The aim is to find the strain along [11-20] under uniaxial stress at which the minimum direct gap of In6WO12 (R-3) reaches 2.091 eV, to within 0.002 eV. This is determined from calculations with PBEsol in SIESTA. These calculations start from structures that had already been relaxed with r2SCAN. The settings open to calculation are limited to -1, 0, +1 and +2 %.

The initial calculation, at 0 %, returns 2.086 eV.

The value is below the target. One run alone does not indicate the direction, so a second is made at +2 %, giving 2.009 eV.

Reversing direction, the next run at -1 % gives 2.090 eV.

The result is within the tolerance, and no further runs are needed.